Among 10 crystals of space group P4mm, we want one with an effective electron mass of 0.333 mₑ, give or take 0.009 mₑ. The calculations use LDA in SIESTA 5.4.2 and treat one candidate per run. All structures were first relaxed with PBEsol and then used as they were.

The following table gives the band gap for each candidate, as obtained in earlier calculations.

| candidate | band gap (eV) |
|---|---|
| Ba2Sr2Zr3HfO12 | 3.173 |
| HfSnPb2O6 | 2.287 |
| HfGeO3 | 1.411 |
| SrHfO3 | 3.588 |
| CaHfO3 | 3.500 |
| ZrHfPb2O6 | 2.128 |
| Ba2Sr2ZrHf3O12 | 3.360 |
| ZrSnPb2O6 | 2.221 |
| Sr2ZrHfO6 | 3.322 |
| HfSnO3 | 1.333 |

The search is guided by a trend seen in earlier results for crystals of space group P4mm. Those with a larger band gap mostly also have a larger effective electron mass.

For the first candidate, HfSnPb2O6, the calculation gives 0.386 mₑ.

Since the value is too high, we pick ZrSnPb2O6, whose band gap is smaller at 2.221 eV. The calculation gives 0.407 mₑ.

The result for ZrSnPb2O6 moved away from the target, against the rule of thumb, so the band gap is not all that counts. The search goes on. Since the value is too high, we pick HfGeO3, whose band gap is smaller at 1.411 eV. The calculation gives 0.562 mₑ.

With HfGeO3, the value moved away from the target instead of toward it. The band gap alone does not decide the outcome, and we continue. Since the value is too high, we pick HfSnO3, whose band gap is smaller at 1.333 eV. The calculation gives 0.329 mₑ.

That settles it after four runs: this crystal is the one we were looking for.